The electron affinity of 11 films that contain tellurium is calculated one candidate at a time, with AM05 in SIESTA, until one comes within 0.050 eV of 3.243 eV. The structures used here had been relaxed previously with a separate method, PBEsol. The table below lists the band gap of each candidate as obtained in earlier calculations.

```
candidate	crystal structure	film	band gap (eV)
Cd2Hg2Te3Se(11-20)	P3m1	4.5 Å	2.15
CdHg2Te3(010)	Imm2	6.9 Å	1.39
YInTeSe(11-20)	R3m	4.2 Å	1.76
Ge3TeSeS(11-20)	P3m1	7.9 Å	0.84
GaCuTeS(11-20)	R3m	6.0 Å	0.32
SnPb2TeSe2(010)	Imm2	6.2 Å	0.98
ScZn2Te3H(11-20)	P-6m2	7.8 Å	0.78
Cd3Te2Se(100)	I-4m2	9.0 Å	1.53
GeSn4Te4Se(11-20)	R3m	4.3 Å	0.77
Zn5Te2Se2S(11-20)	R3m	8.1 Å	2.20
Pb3Te2Se(110)	I4/mmm	6.3 Å	1.04
```

Earlier results for films that contain tellurium show that a larger band gap mostly goes with a smaller electron affinity. This tendency guided the choice of candidates. Zn5Te2Se2S(11-20) is calculated first and gives 3.168 eV. The result lies below the target, so Cd2Hg2Te3Se(11-20), whose band gap is smaller at 2.15 eV, is calculated next. It yields 3.230 eV. As the result lies within the tolerance, the search ended with this crystal.